**A search among crystals of space group I4/mmm that contain iron for a given Young's modulus**

Which of 12 crystals of space group I4/mmm that contain iron reaches a Young's modulus of 230 GPa, within 8 GPa? Each candidate is calculated in turn with PBEsol in the unnamed code.

The formation energy of each candidate, known from earlier calculations, is listed below.

```
candidate      formation energy (eV/atom)
AlFe7                              -0.090
LaFe2As2                           -0.735
FeCo4Ni4                           -0.013
FeNi2                              -0.045
Al3Fe4                             -0.219
ThAl8Fe4                           -0.412
Al3Fe2                             -0.364
Ba2Fe2Se2Cl2O                      -1.411
Sc2Ga4FeGe2                        -0.523
Sc2FeGe2Sn4                        -0.234
FeCo8                               0.021
Sc2Zn4FeGe2                        -0.328
```

For crystals of space group I4/mmm that contain iron, earlier results show that a higher formation energy mostly goes with a higher Young's modulus, and this guides the choice.

Starting with LaFe2As2, the result is 160 GPa.

Since the result is too low, ThAl8Fe4 is taken next, with its higher formation energy of -0.412 eV/atom. It gives 229 GPa.

The result meets the target of 230 GPa within the tolerance, so this is the crystal sought.